At which strain along [100] under uniaxial stress does the mean nearest-neighbour distance of Zn3HgSe2S2 (Cm) come to 2.385 Å, within 0.001 Å? This is answered by PBEsol calculations carried out in Quantum ESPRESSO. The settings available for runs are limited to -1.5, -0.75, 0, +0.75 and +1.5 %.

A first run is made at 0 %, giving 2.381 Å. It is known that stretching a crystal usually moves its atoms apart. With the current value too low, +1.5 % was therefore chosen next, and 2.388 Å was obtained.

Linear estimation from the last two runs gives about +0.86 %. The run is made at +0.75 %, the closest available, with the result 2.385 Å. The search ends at +0.75 %, where 2.385 Å is obtained, meeting the target of 2.385 Å after three runs.